This section looks for the share of Se replaced by O that gives ZnSe (zinc blende) a bulk modulus of 80.40 GPa, allowing a tolerance of 4.00 GPa. The calculations were carried out with PET-OMAD-S in UPET 0.3.1. The calculations were limited to the settings 0, 25, 50, 75 and 100 %. Any answer therefore refers to one of these values rather than to a point in between.

A first run was made at 0 %, and the result is 62.37 GPa. The first run used the setting at one end of the available range, and the value it gave was too low. This meant that only the settings on one side of it were left to try, so the next run used 25 %, which gave 77.73 GPa. As this falls within the tolerance, no further runs were needed.